For Ba2ZrTiO6 (Fm-3m), runs with G0W0@PBE in VASP 6.6.1 were used to locate the strain along [001] under uniaxial stress that gives a minimum direct gap of 3.87 eV ± 0.01 eV. Prior to these calculations, all structures had been relaxed using LDA. Calculations are available only at the following settings: 0, +1, +2 and +3 %.

The first run, at 0 %, gives 3.92 eV.

A value that is too high at the outermost setting leaves only one direction open. This was the outcome of the first run, and the search continued with +1 %, which gave 3.87 eV. The result is close enough to 3.87 eV, so no further runs are needed. The search took two runs.